# Crystals of three elements: selection by transverse speed of sound

The task is to find, among 15 crystals of three elements, one with a transverse speed of sound of 2.69 km/s to within 0.09 km/s. Candidates are calculated one by one with PBE in CP2K. The table below lists the mean nearest-neighbour distance for each candidate, taken from earlier calculations.

| candidate | structure | mean nearest-neighbour distance (Å) |
|---|---|---|
| LaPt2Sn | P4/mmm | 3.07 |
| LiAlS2 | P3m1 | 2.24 |
| Y2Te2O | P-6m2 | 2.74 |
| BaSnO3 | cubic perovskite | 2.28 |
| TiVGe2 | Pmm2 | 2.67 |
| Mg6SiGe2 | Immm | 2.79 |
| LaYAl6 | P-6m2 | 2.86 |
| TaNbTe8 | P422 | 2.91 |
| TiVSi2 | Pmmm | 2.56 |
| Sr2TeSe | P4/mmm | 3.27 |
| Cd4Te3S | P-43m | 2.72 |
| Si3Ge4Sn | P-43m | 2.47 |
| CaCd2P2 | P-3m1 | 2.71 |
| Nb6SiPb | Pm-3 | 2.61 |
| Al2NiRu | P4/mmm | 2.56 |

In earlier results for crystals of three elements, those with a larger mean nearest-neighbour distance have mostly shown a lower transverse speed of sound. The search makes use of this. The first calculation, for TiVGe2, yields 2.88 km/s. The value lies above the target, so Y2Te2O, whose mean nearest-neighbour distance of 2.74 Å is larger, is calculated next, giving 1.97 km/s. The straight line through the two most recent results meets the target at a mean nearest-neighbour distance of about 2.68 Å. Nearest of the rest is CaCd2P2, at 2.71 Å, with a result of 2.69 km/s. This crystal meets the target within the tolerance and is the one sought, found after three runs.